**Biaxial strain in the (100) plane as a control on the effective hole mass of Mo4Se7S (Cm)**

We ask at which biaxial strain in the (100) plane the effective hole mass of Mo4Se7S (Cm) reaches 0.742 mₑ, within 0.007 mₑ, and answer this with calculations using LDA in CP2K. Before these calculations, the crystal structures had been relaxed with PBE+D3(BJ). Only the settings 0, +0.8, +1.6 and +2.4 % enter the calculations, so the answer must come from among them.

At 0 %, the first calculation yields 0.849 mₑ.

With the first run at the edge of the range and its value too high, every remaining candidate lies on one side. The search turns to +0.8 % and obtains 0.801 mₑ.

A linear estimate places the target at about +1.78 %. Taking the nearest available setting, +1.6 %, we obtain 0.759 mₑ.

Still short of the target after a step in the right direction, the search proceeds to +2.4 % and finds 0.723 mₑ.

The neighbouring settings +1.6 % and +2.4 % give results on either side of 0.742 mₑ, but neither falls within the tolerance. The closer of the two is +1.6 %, with 0.759 mₑ. A straight line between the two results reaches the target at about +1.98 %.